This entry tracks a search over strain along [1-100] under uniaxial stress for HfSe2 (CdI2 type). The target is a minimum direct gap of 1.69 eV within 0.02 eV, and each run uses r2SCAN+D3(BJ) in VASP 6.6.1. Available settings for the runs: 0, +1.5, +3 and +4.5 %, and no others.

First run at 0 %: 1.79 eV. With the starting run at the edge of the range and its value too high, all remaining candidates lie on one side. Result for +3 %: 1.56 eV.

Drawing a straight line through the two latest results puts the target at about +1.3 %, so +1.5 % is used as the nearest available setting. Result: 1.68 eV. Close enough to 1.69 eV. Done after three runs.